The task is to find the strain along [0001] under uniaxial stress at which NbMo7N8 (P3m1) has a density of 8.93 g/cm³, allowing a deviation of 0.01 g/cm³. To do so, we perform calculations with PBE in VASP. It should be kept in mind that runs are possible at -3, -2, -1 and 0 % and at no other settings.

The first run, at 0 %, gives 8.90 g/cm³.

The value so far is too low. We know that stretching a crystal usually lowers its density, so the next setting to try is -1 %. It gives 8.93 g/cm³.

The result, 8.93 g/cm³ at -1 %, is close enough to 8.93 g/cm³, and the search ends here after two runs.